Adjustment of strain along [11-20] under uniaxial stress toward a set minimum direct gap for Ga2In2Se3S (P3m1)

The minimum direct gap of Ga2In2Se3S (P3m1) was to be brought to 0.513 eV, within 0.010 eV, by choosing the strain along [11-20] under uniaxial stress. Each run used PBEsol+D3 in SIESTA. Runs were possible only at -3, -2, -1 and 0 %.

The first run, at 0 %, gave 0.380 eV. An initial value below the target, obtained at the limit of the range, left settings on only one side to try. Next was -2 %: 0.513 eV. That met the target of 0.513 eV within the tolerance, which closed the search.